The band gap of crystals of space group P-3m1 compared with a target value

Among 9 crystals of space group P-3m1, a crystal with a band gap of 4.8 eV, within 0.2 eV, is sought. Calculations with HSE06@PBE in GPAW 26.7.0 are carried out for one candidate after another. The structures used here were obtained beforehand by relaxation with r2SCAN+rVV10. The following table gives the known mean atomic mass of each candidate.

```
candidate  mean atomic mass (u)
Ge2Sb2Se5                  87.1
Ge2Bi2Te5                 133.5
CdH2O2                     29.3
GeH                        36.8
Ge2Sb2S5                   61.0
Ge2P2Te5                   93.9
Ge2Bi2Se5                 106.5
SiH                        14.5
MgH2O2                     11.7
```

For crystals of space group P-3m1, earlier results indicate that the band gap mostly falls as the mean atomic mass rises. Candidates were therefore chosen on this basis.

The first candidate is Ge2P2Te5, and its band gap comes out as 0.4 eV.

With the result too low, MgH2O2 is taken next, as its mean atomic mass of 11.7 u is lower. It gives 6.4 eV.

A straight line through the last two results puts the target at a mean atomic mass of about 33.6 u. Of the remaining candidates, GeH comes closest with 36.8 u, and it gives 1.7 eV.

A straight line through the last two results puts the target at a mean atomic mass of about 20.2 u. Of the remaining candidates, SiH comes closest (14.5 u), and it gives 2.7 eV.

The search was stopped after four runs. A mean atomic mass between 11.7 u and 14.5 u is expected for the wanted crystal, as inferred from the results collected and from the rule followed in the search. None of the candidates left untried lies in that interval. Of the crystals computed, MgH2O2 came closest, with 6.4 eV.